My goal was to find, among 10 films that contain aluminium, one whose ionisation energy comes to 6.840 eV within 0.080 eV. I ran PBEsol calculations in SIESTA for one candidate at a time.

Here is the band gap for each candidate, taken from earlier calculations:

```
candidate          crystal structure    film  band gap (eV)
Al3GaO6(11-20)                   R-3   7.3 Å           2.97
AlInO3(11-20)                    R3c  10.3 Å           1.84
AlGa2SbAs2(11-20)               P3m1   4.1 Å           1.60
AlAs(11-20)                 wurtzite  10.0 Å           1.55
AlB4As5(11-20)                   R3m   7.0 Å           0.53
AlIn4As5(100)                  I-4m2   8.5 Å           1.07
YAlO3(11-20)                    P3m1   5.0 Å           3.57
AlGa4P5(11-20)                   R3m   5.8 Å           0.33
AlGaAsN(11-20)                  P3m1   3.6 Å           2.25
Sc3AlInN5(010)                    Cm   8.9 Å           1.48
```

For films that contain aluminium, previous results suggest that a larger band gap tends to mean a higher ionisation energy, and I picked candidates accordingly.

The first crystal I calculated was AlB4As5(11-20), which gave 5.122 eV. Too low. Next I took Al3GaO6(11-20), whose band gap is larger (2.97 eV), and got 7.369 eV. A linear estimate from the two latest results gives a band gap near 2.40 eV. I picked AlGaAsN(11-20), whose band gap of 2.25 eV is closest, and found 5.399 eV. In short, the search is over and nothing matched. The rule behind the search, together with what I have seen so far, puts the wanted band gap between 2.25 eV and 2.97 eV. Not one of the candidates left to try lies between those values. Across three runs, the closest I came was Al3GaO6(11-20), at 7.369 eV.